Runs with PET-OMAD-S in UPET are used to find the share of B replaced by Ga at which the bulk modulus of BN (zinc blende) equals 307.9 GPa within 9.0 GPa. Calculations are available only at the following settings: 0, 25, 50, 75 and 100 %.

The first run, at 50 %, gives 257.4 GPa. Since the result is too low and one run cannot tell the direction, a second run follows at 0 %. It gives 363.6 GPa. Drawing a straight line through the last two results puts the target near 26 %. At the nearest setting, 25 %, the result is 307.4 GPa. That falls within the tolerance, which ends the search. It took three runs in total.